Band gap of GeS (Pnma) as a function of number of layers

Calculations with LDA in GPAW with local orbitals are used to find the number of layers at which GeS (Pnma) attains a band gap of 1.42 eV, to within 0.01 eV. Before these calculations, the structures had been relaxed using rVV10. Runs can be carried out at 1, 2, 3 and 4 layers, and at no other setting.

The search begins at 2 layers, where the result is 1.50 eV. The value is above the target, but one result cannot show how the setting should change. A second run at 1 layer gives 1.67 eV. The last step moved in the wrong direction, so the next run is made on the other side, at 3 layers. It gives 1.42 eV. With the result inside the tolerance, the search is complete after three runs.